For Ga3In2As5 (R3m), the biaxial strain in the (0001) plane is adjusted until the mean nearest-neighbour distance comes to 2.498 Å, within 0.001 Å. The mean nearest-neighbour distance is calculated with GFN1-xTB in tblite. Runs are available only at -2, -1, 0, +1 and +2 %.

The search starts at 0 %. The result is 2.503 Å. The last result was too high. The next setting was chosen on the side indicated by a known effect. That effect is that stretching a crystal usually moves its atoms apart. With -2 %, the value is 2.491 Å.

A straight line through the last two results meets the target near -0.8 %. The run at -1 % gives 2.498 Å. The search finished after three runs. The last result is within the tolerance.